Adjusting pressure to reach a specified lattice parameter c in WMoO6 (P2_1/m)

For WMoO6 (P2_1/m), the pressure is varied until the lattice parameter c comes to 6.675 Å, within 0.020 Å. The calculations use PBE in VASP 6.6.1. The choice of setting is restricted to 0, 4, 8 and 12 GPa.

A first calculation at 0 GPa yields 6.707 Å. The current value is too high. Since pressure usually shortens the lattice parameters, the next run uses 8 GPa, which gives 6.574 Å. Since the results at 0 GPa and 8 GPa bracket the target, a run at 4 GPa, between them, comes next. It yields 6.628 Å. Between the neighbouring settings 0 GPa and 4 GPa the result passes through 6.675 Å, yet neither is within tolerance. The nearer of the two is 0 GPa, giving 6.707 Å. The linear estimate for the target is about 1.6 GPa.